Among 12 crystals that contain boron, we look for one with a minimum direct gap of 4.7 eV, to within 0.1 eV. Each candidate is calculated in turn with PBEsol, using VASP. Before choosing, we list the mean nearest-neighbour distance of each candidate, which earlier calculations have already provided.

| candidate | structure | mean nearest-neighbour distance (Å) |
|---|---|---|
| GaInB2N4 | P2/m | 1.543 |
| ScBN2 | P3m1 | 1.688 |
| In2BN3 | Cmc2_1 | 1.779 |
| In3BN4 | R-3m | 2.174 |
| B3SbP2 | Cmc2_1 | 1.993 |
| AlGa2BP4 | P3m1 | 2.210 |
| B5P4N | Cm | 1.809 |
| In2BP3 | I-4m2 | 2.302 |
| Al2BAs2P | P3m1 | 2.236 |
| B3AsN2 | I-4m2 | 1.699 |
| Na3BN2 | P2_1/c | 1.897 |
| SiPbB2O6 | R-3 | 1.539 |

In earlier results for crystals that contain boron, the mean nearest-neighbour distance and the minimum direct gap mostly move in opposite directions: a larger mean nearest-neighbour distance tends to come with a smaller minimum direct gap. This informs which candidate we take.

The search begins with In3BN4, whose minimum direct gap turns out to be 0.5 eV. That is too low, so we turn to a crystal with a smaller mean nearest-neighbour distance: SiPbB2O6, whose mean nearest-neighbour distance is 1.539 Å. It gives 4.7 eV. The search is complete after two runs, since this crystal meets the requirement.